Which of 11 crystals that contain rubidium reaches a degree of spin polarisation near the Fermi level of 33.87 %, within 3.00 %? To answer this, the degree of spin polarisation near the Fermi level is computed with PBEsol in GPAW 26.7.0 for one candidate at a time. The following table lists the known mean atomic mass of each candidate.

| candidate | structure | mean atomic mass (u) |
|---|---|---|
| RbTi2PCl6 | P4/mmm | 42.5 |
| Rb2HgMoF6 | Fm-3m | 58.1 |
| RbFeS2 | C2/c | 51.4 |
| RbFe2As2 | I4/mmm | 69.4 |
| RbVO2 | P4/mmm | 42.1 |
| Rb2MnAgF6 | Fm-3m | 44.8 |
| RbVCuN2 | P-4m2 | 45.6 |
| Rb2CoF6 | Fm-3m | 38.2 |
| RbMn2AsSe | I-4m2 | 69.8 |
| RbTiSeO | Pmm2 | 57.1 |
| Rb3CeF6 | Fm-3m | 51.1 |

Among crystals that contain rubidium, earlier results show that those with a higher mean atomic mass mostly have a lower degree of spin polarisation near the Fermi level. This guides the choice of the next candidate. Beginning with RbFeS2, the workflow obtains a degree of spin polarisation near the Fermi level of 66.06 %. Since the result lies above the target, a crystal with a higher mean atomic mass is taken next: RbFe2As2, at 69.4 u, which gives 63.92 %. With the last result too high, RbMn2AsSe is chosen next for its higher mean atomic mass of 69.8 u. Its calculation gives 22.53 %. The search ends here without a match. Taken together, the results so far and the rule that guided the search place the wanted crystal at a mean atomic mass between 69.4 u and 69.8 u, yet none of the untried candidates falls in that range. The closest result came from RbMn2AsSe, at 22.53 %.